# A search over the biaxial strain in the (001) plane for a target band gap of BaCu2O2 (I4_1/amd)

We seek the biaxial strain in the (001) plane at which BaCu2O2 (I4_1/amd) has a band gap of 1.471 eV. A deviation of 0.010 eV is accepted. The band gap is calculated with r2SCAN, using GPAW. Only the settings 0, +1, +2 and +3 % can be computed. Values between them are not available.

At 0 %, the starting point, the value is 1.651 eV. The value from the first run is too high. That run used the outermost setting, so nothing lies further in that direction. We therefore turn to +1 %, and obtain 1.554 eV. A straight line through the two latest results suggests about +1.9 %. Since +2 % is the nearest setting, we run there. It gives 1.467 eV. This lies within the tolerance of the target, so the search ends.